Matching a wanted band gap within crystals of space group C2/c

The goal is a crystal with a band gap of 5.135 eV. A deviation of up to 0.200 eV is accepted. There are 14 crystals of space group C2/c to choose from. We calculate them one by one with PBE0@PBE in GPAW 26.7.0. Before these calculations, the structures were relaxed with a different method, PBE.

We already know the mean atomic mass of every candidate. The values are listed here.

| candidate | mean atomic mass (u) |
|---|---|
| Ga2Ge2O7 | 36 |
| CdP2O6 | 30 |
| NaLiC2 | 13 |
| Li2CO3 | 12 |
| SrC2 | 37 |
| LiNbO3 | 30 |
| CaMgSi2O6 | 22 |
| Na4B2O5 | 18 |
| YTaO4 | 56 |
| SiGe | 50 |
| Y2InN3 | 56 |
| LiBiO3 | 53 |
| MgSiO3 | 20 |
| Ag2PbO2 | 91 |

The choice follows a trend seen in earlier results for crystals of space group C2/c. Those with a higher mean atomic mass mostly have a smaller band gap.

1. For SiGe, the first candidate, the band gap is 1.673 eV.
2. Since the result is too low, NaLiC2 comes next. Its mean atomic mass of 13 u is lower. The calculation gives 5.468 eV.
3. By a straight line through the last two results, the target needs a mean atomic mass of about 16 u. We pick Na4B2O5, whose mean atomic mass of 18 u is closest. It gives 6.169 eV.
4. For Na4B2O5, the value moved away from the target, contrary to the rule of thumb. The mean atomic mass alone does not decide the result. We continue. Since the result is too high, CdP2O6 comes next. Its mean atomic mass of 30 u is higher. The calculation gives 6.538 eV.
5. CdP2O6 does not follow the rule of thumb. Its result is further from the target. Other factors besides the mean atomic mass must matter. We go on. Since the result is too high, SrC2 comes next. Its mean atomic mass of 37 u is higher. The calculation gives 4.310 eV.
6. The last two results suggest, on a straight line, a mean atomic mass of about 34 u. So Ga2Ge2O7 comes next, with 36 u. It gives 5.070 eV.

This is the crystal that was looked for. The search took six runs.